At which pressure does the Poisson's ratio of ZnO (zinc blende) reach 0.394, within 0.002? Calculations with PET-OMAD-S in UPET answer this. Only the settings 0, 1.5, 3 and 6 GPa are available for a run, and the search stays within them.

We start at 0 GPa and obtain 0.376.
The search starts at the end of the available range, but the value there is too low. As a result, every remaining candidate lies on one side, and 3 GPa comes next. It yields 0.393.
With this value inside the tolerance, no further run is needed.